I want to find the biaxial strain in the (100) plane at which ZnCu2GeSe4 (I-42m) has a volume per atom of 21.9 Å³, to within 0.1 Å³. The runs use HSE06 in the unnamed plane-wave code. Runs are possible only at the following settings: -1, 0, +1 and +2 %.

The run at 0 % comes out at 22.1 Å³. The value so far is too high. Since stretching a crystal usually gives it more volume, the next run moves to -1 %, which gives 21.9 Å³. The result is within the tolerance, so no further runs are needed. The search took two runs in total.